# Searching crystals that contain zirconium for a target minimum direct gap

In this example we had 11 crystals that contain zirconium and wanted to find one with a minimum direct gap of 1.6 eV, within 0.2 eV. We calculated the minimum direct gap with HSE06 in VASP, one candidate at a time. We did not relax the structures in this step. They had already been relaxed with r2SCAN. The mean atomic mass of each candidate was known beforehand and is listed below.

```
candidate  structure  mean atomic mass (u)
ZrSe2         Pca2_1                    83
ZrHfTi2O8       Cmm2                    41
ZrSi3O8         C2/m                    25
ZrGeO4        I4_1/a                    38
BaZr2PbO6     P4/mmm                    62
Ba2ZrTiS6      Fm-3m                    61
ZrMnO3           R-3                    39
ZrHf2GeO8         P2                    54
ZrHf3Se8        P2/m                   105
SrCaZr2O6     P4/mmm                    41
ZrTiGe2O6     P4/mmm                    38
```

Our choice was guided by earlier results for crystals that contain zirconium. In those, a higher mean atomic mass had mostly come with a smaller minimum direct gap. The search started with ZrTiGe2O6. The calculation gave 2.7 eV. We were above the target. Following the rule of thumb, we tried ZrHf2GeO8, whose mean atomic mass of 54 u is higher. The result was 5.6 eV. The result for ZrHf2GeO8 moved away from the target, against the rule of thumb. So the mean atomic mass was not all that mattered. We continued the search. Since the value was too high, the next candidate needed a higher mean atomic mass. We took ZrHf3Se8 (105 u), which gave 0.7 eV. Since the value was too low, the next candidate needed a lower mean atomic mass. We took ZrSe2 (83 u), which gave 1.6 eV. Its result fell within the tolerance of the target, and we ended the search after four runs.